The question here is which of 13 point defects in crystals that contain magnesium has a maximum gap near the Fermi level of 0.49 eV, within 0.10 eV. We calculate the maximum gap near the Fermi level one candidate at a time, with r2SCAN in VASP.

From earlier calculations, the distance to the site's neighbours of every candidate is already known:

```
candidate,crystal structure,defect,mean distance to neighbours (Å)
MgHgSe2,R3m,"Br-doped, cell of 28 atoms",2.927
RbMgBO3,P6_3/mmc,"Zn-doped, cell of 36 atoms",1.843
Mg2CdSe2S,Cmc2_1,25% As,2.623
MgSiN2,Pna2_1,"V-doped, cell of 32 atoms",1.871
Mg3P2,Pn-3m,25% Se,2.804
Mg4ZnO5,C2/m,"Al-doped, cell of 30 atoms",1.969
MgZn4O5,I-4m2,25% Al,1.829
Ca2Mg4Bi3As,P3m1,8.33% In,3.268
MgZn5O6,R3,8.33% Cl,2.457
K2Mg2SbAs,C2/c,"S-doped, cell of 24 atoms",2.623
Mg2Ge,antifluorite,"In-doped, cell of 48 atoms",2.809
Mg4Te3Se,P-4m2,"Cl-doped, cell of 32 atoms",2.687
Mg3Ti2O7,Cmc2_1,12.5% V,1.939
```

The search draws on a trend seen in earlier results for point defects in crystals that contain magnesium: a larger distance to the site's neighbours mostly comes with a smaller maximum gap near the Fermi level.

First up is Al-doped Mg4ZnO5. The calculation gives a maximum gap near the Fermi level of 3.98 eV. Above target. Going to a larger distance to the site's neighbours, we calculate Br-doped MgHgSe2 (2.927 Å) and get 0.51 eV. This crystal meets the target within the tolerance. The search took two runs in total.